The task is to find the pressure at which NbBr2Cl2 (Cm) has a band gap of 0.688 eV, within 0.009 eV. Calculations with optB88-vdW, run in VASP 6.6.1, provide the answer. Before these calculations, the crystal structures were relaxed with PBE+D3(BJ). The available runs cover 0, 1.5, 3 and 6 GPa and nothing in between.

The first run, at 0 GPa, gives 0.880 eV. The search began at one boundary of the settings, where the value proved too high. Moving to the only side left, it tries 3 GPa and finds 0.772 eV. A linear estimate based on the last two runs lands at about 5.3 GPa, so the next run uses 6 GPa, the nearest available setting. It gives 0.693 eV. This result falls inside the tolerance, and the search stops here.

All of the runs discussed above are gathered here in the order they were performed.

| pressure (GPa) | band gap (eV) |
|---|---|
| 0 | 0.880 |
| 3 | 0.772 |
| 6 | 0.693 |